# Finding the share of Si replaced by Ge that gives Si (diamond) a chosen Debye temperature

At which share of Si replaced by Ge does the Debye temperature of Si (diamond) reach 571 K, within 10 K? This section answers the question with Tersoff calculations in LAMMPS. You may choose only among 0, 25, 50, 87.5 and 100 %, since no other settings can be run.

We start at 87.5 %. This gives 397 K.

The result lies too low. One point alone does not show the trend, so we add a run at 100 %, which yields 383 K.

That step moved away from the target. We therefore go to the other side, to 25 %, which gives 500 K.

The direction is right and the step too small. The next run, at 0 %, gives 575 K.

With this result close enough to 571 K, the search ends after four runs.

An interpolation between the runs places the exact value of 571 K near 1.3 %.